# Finding a crystal with a required band gap among crystals that contain lanthanum

The task is to find, among 13 crystals that contain lanthanum, a crystal whose band gap is 3.01 eV, allowing a deviation of 0.10 eV. We calculate the candidates one after another with PBE in SIESTA. Before these calculations were made, the structures were relaxed with r2SCAN.

For every candidate the mean atomic mass is already known, as listed in the following table.

<table>
<tr><th>candidate</th><th>structure</th><th>mean atomic mass (u)</th></tr>
<tr><td>La3Zn2Ag</td><td>P-3m1</td><td>109</td></tr>
<tr><td>LaAuGe</td><td>P6_3mc</td><td>136</td></tr>
<tr><td>LaAlAu</td><td>P6_3/mmc</td><td>121</td></tr>
<tr><td>LaAg</td><td>CsCl type</td><td>123</td></tr>
<tr><td>LaGaO3</td><td>R-3c</td><td>51</td></tr>
<tr><td>La3AlO6</td><td>Cm</td><td>54</td></tr>
<tr><td>LaTaSiGeO8</td><td>I-4m2</td><td>46</td></tr>
<tr><td>LaScAl2O6</td><td>R32</td><td>33</td></tr>
<tr><td>LaTaO4</td><td>P2_1/c</td><td>64</td></tr>
<tr><td>La4LuSc3O12</td><td>P-1</td><td>53</td></tr>
<tr><td>LaZnSbS</td><td>P4/nmm</td><td>90</td></tr>
<tr><td>La3ScO6</td><td>Cm</td><td>56</td></tr>
<tr><td>CsLaNb2O7</td><td>P4/mmm</td><td>52</td></tr>
</table>

For crystals that contain lanthanum, earlier results suggest a simple rule: where the mean atomic mass is higher, the band gap is mostly smaller. We let this rule guide the search.

Our starting candidate is CsLaNb2O7, whose band gap is found to be 1.54 eV.

We are below the target, so we look for a lower mean atomic mass. The choice falls on LaScAl2O6, with 33 u, which gives 3.72 eV.

The last two results define a straight line, which reaches the target at a mean atomic mass of approximately 39 u. The remaining candidate nearest to this is LaTaSiGeO8, with 46 u, and it gives 3.08 eV.

Since the value lies within the tolerance, this is the crystal we set out to find. In total the search required three runs.